This search looked for a maximum gap near the Fermi level of 4.7 eV, within 0.1 eV, among 13 point defects in crystals that contain silicon. The maximum gap near the Fermi level was computed candidate by candidate with PBEsol in the unnamed plane-wave code. Values of distance to the site's neighbours for all candidates were available from earlier calculations and are tabulated below.

```
candidate    crystal structure                      defect  mean distance to neighbours (Å)
CdCuAgSiSe4                I-4  Zn-doped, cell of 32 atoms                            2.523
CdSiAs2                  I-42d  Hg-doped, cell of 40 atoms                            2.628
Sr3SiO                    Pnma   S-doped, cell of 40 atoms                            2.779
CdCu2SiTe4               I-42m  Sb-doped, cell of 32 atoms                            2.587
TiSi3O8                   P2/m  Nb-doped, cell of 48 atoms                            1.968
SrSiO3                    C2/c   H-doped, cell of 30 atoms                            1.519
ZnCdSi2As4                 I-4  Hg-doped, cell of 64 atoms                            2.610
ZnAg2SiS4                   Pc  Se-doped, cell of 32 atoms                            2.489
MgZnSi2N4                   Pc   C-doped, cell of 32 atoms                            1.815
Ba3SiO5                 I4/mcm  Sb-doped, cell of 36 atoms                            1.961
ZnSiO3                    Imm2                     5.56% N                            1.803
ThHfSi2O8                I-4m2   P-doped, cell of 36 atoms                            2.113
Ca2SiO4                 I4/mmm                       5% Se                            2.309
```

Earlier data on point defects in crystals that contain silicon linked a larger distance to the site's neighbours with a smaller maximum gap near the Fermi level in most cases. This relation, limited to point defects in crystals that contain silicon, directed the search.

For Ca2SiO4 with 5% Se, the first candidate, the result was 3.8 eV. The result lay below the target. The next candidate, P-doped ThHfSi2O8, had a smaller distance to the site's neighbours (2.113 Å) and gave 1.8 eV. The result for P-doped ThHfSi2O8 moved away from the target, against the rule of thumb, so the distance to the site's neighbours was not all that counted. The search continued. Since the value fell short of the target, H-doped SrSiO3 was chosen for its smaller distance to the site's neighbours of 1.519 Å. Its result was 4.7 eV. It matched 4.7 eV within the tolerance, which identified it as the crystal looked for. The search took three runs.